We want to find, among 12 crystals that contain strontium, one with a band gap of 2.92 eV, give or take 0.08 eV. Candidates are calculated one after another with PBEsol+U in Quantum ESPRESSO. The crystal structures were relaxed beforehand with PBEsol.

We already have the mean atomic mass for all the candidates. It is given in the table below.

| candidate | structure | mean atomic mass (u) |
|---|---|---|
| Sr2ZrTiO6 | P4mm | 41 |
| Sr2VGaO6 | Fm-3m | 39 |
| SrTi2SnO6 | P4/mmm | 40 |
| BaSrNiWO6 | F-43m | 56 |
| Sr2HfTiO6 | P4/mbm | 50 |
| Sr2TiO4 | I4/mmm | 41 |
| Sr2CuBrO2 | R-3m | 58 |
| BaSrTi2O6 | I4mm | 42 |
| BaSrTi2O6 | R3m | 42 |
| Sr2HfTiO6 | I4/m | 50 |
| BaSrHf2O6 | Fm-3m | 68 |
| Sr2ZrHfO6 | P4/mbm | 54 |

Among crystals that contain strontium, a higher mean atomic mass has mostly gone with a larger band gap in earlier results. We use this to choose the next candidate.

The first candidate is Sr2TiO4, and its band gap comes out as 2.26 eV.

Since the value is too low, a crystal with a higher mean atomic mass comes next. That is Sr2HfTiO6 (P4/mbm), at 50 u, and it yields 2.22 eV.

For Sr2HfTiO6 (P4/mbm), the result moves away from the target, which the rule of thumb did not lead us to expect. Other factors besides the mean atomic mass must play a part, so the search goes on. Since the value is too low, a crystal with a higher mean atomic mass comes next. That is BaSrNiWO6, at 56 u, and it yields 2.73 eV.

The last two results, taken on a straight line, reach the target at a mean atomic mass of approximately 58 u. The candidate closest to this value is Sr2CuBrO2 (58 u), for which the result is 2.99 eV.

This is the crystal we were looking for, so the search ends here.